### Searching crystals of four elements for a target effective electron mass

We searched 12 crystals of four elements for an effective electron mass of 0.44 mₑ within 0.02 mₑ, calculating one candidate at a time with RPBE in VASP. Prior to these runs, each structure was relaxed with PBE. Earlier calculations give the minimum direct gap of each candidate:

| candidate | minimum direct gap (eV) |
|---|---|
| YSc3GaN5 (R3m) | 1.3 |
| Ca2HfSnO6 (Amm2) | 3.1 |
| AlInCdO4 (R3m) | 1.2 |
| YSc2Al2N5 (R3m) | 1.4 |
| YSc2In2N5 (R3m) | 1.8 |
| ScPb2BiO6 (Imm2) | 1.6 |
| NaLiNb2O6 (R3) | 3.2 |
| YSc2Ga2N5 (R3m) | 1.5 |
| YAlIn2N4 (Cm) | 0.9 |
| Sr3MgNb2O9 (P-3m1) | 3.0 |
| NbPb2SbO6 (Amm2) | 1.7 |
| BaZr2PbO6 (Pmm2) | 3.6 |

Among crystals of four elements, a larger minimum direct gap has mostly gone with a larger effective electron mass in earlier results. The choice follows this.

The first candidate is ScPb2BiO6, with an effective electron mass of 0.65 mₑ. Above the target, hence AlInCdO4 next, whose minimum direct gap of 1.2 eV is smaller. Result: 0.22 mₑ. The last two results, joined by a straight line, suggest a minimum direct gap of roughly 1.4 eV. The remaining candidate nearest to it, YSc2Al2N5 at 1.4 eV, yields 0.33 mₑ. Too low. Next is YSc2Ga2N5, with the larger minimum direct gap of 1.5 eV, giving 0.43 mₑ. The result is within tolerance, so this is the crystal sought, and the search ends after four runs.